Selecting a crystal from crystals with the spinel structure by its band gap

Goal: one of 15 crystals with the spinel structure with a band gap of 1.1 eV, within 0.1 eV. Candidates are calculated singly with SCAN in VASP. I list below the known volume per atom of the candidates, as obtained in earlier calculations.

| candidate | volume per atom (Å³) |
|---|---|
| Al2CdSe4 | 22.8 |
| Y2CdS4 | 25.3 |
| In2CdS4 | 23.1 |
| Sc2CdS4 | 22.3 |
| Al2CdS4 | 19.4 |
| MgCr2O4 | 10.4 |
| MgIn2O4 | 12.7 |
| MgTi2O4 | 10.8 |
| ZrSi2N4 | 10.0 |
| Si2GeN4 | 8.7 |
| MgAl2O4 | 9.4 |
| Ga2CdS4 | 20.1 |
| Al2CdTe4 | 29.2 |
| MgCo2S4 | 16.5 |
| MgGa2O4 | 10.3 |

For crystals with the spinel structure, earlier results link a larger volume per atom to a lower value of band gap in most cases. I pick candidates with this in mind. I start with Si2GeN4, which gives 3.6 eV. Above the target. A crystal with a larger volume per atom comes next, Ga2CdS4 with 20.1 Å³, giving 1.9 eV. A linear estimate from the last two results gives a volume per atom of roughly 25.5 Å³. The closest remaining candidate is Y2CdS4 (25.3 Å³), which yields 1.5 eV. That is too high, so I take a crystal with a larger volume per atom next: Al2CdTe4, whose volume per atom is 29.2 Å³. It gives 1.1 eV. That matches the target of 1.1 eV within the tolerance, and I stop after four runs.